We have 10 crystals of two elements and want one with a maximum zone-centre phonon frequency without LO shift of 245 cm⁻¹, allowing 20 cm⁻¹. Calculations with PW91 in SIESTA 5.4.2 are made for one candidate at a time.

For each candidate, the table lists the mean nearest-neighbour distance from earlier calculations.

| candidate | structure | mean nearest-neighbour distance (Å) |
|---|---|---|
| MoC | rock salt | 2.1903 |
| AlAs | zinc blende | 2.4938 |
| GaSb | wurtzite | 2.6967 |
| AlRu | CsCl type | 2.6100 |
| IrSn2 | fluorite | 2.7979 |
| ZrCu | CsCl type | 2.8201 |
| FeCo3 | Cu3Au type | 2.5071 |
| Ge5C3 | P-43m | 2.1190 |
| ZrN | NiAs type | 2.3053 |
| SnO2 | rutile | 2.1121 |

To choose the next candidate, we use a trend seen in earlier results for crystals of two elements: where the mean nearest-neighbour distance is larger, the maximum zone-centre phonon frequency without LO shift is mostly lower.

The search opens with IrSn2. Its maximum zone-centre phonon frequency without LO shift is 146 cm⁻¹.

The value lies below the target. Moving to a smaller mean nearest-neighbour distance, we calculate GaSb, whose mean nearest-neighbour distance is 2.6967 Å, and get 214 cm⁻¹.

By a straight-line estimate, we want a mean nearest-neighbour distance of about 2.6506 Å. The remaining candidate closest to this is AlRu, at 2.6100 Å, and it gives 311 cm⁻¹.

With three runs completed, the search has found nothing, and it is worth seeing why it stops. The rule guiding the search, applied to the results so far, calls for a mean nearest-neighbour distance between 2.6100 Å and 2.6967 Å when aiming at 245 cm⁻¹. No untried candidate falls between those values. The closest we came was 214 cm⁻¹, for GaSb.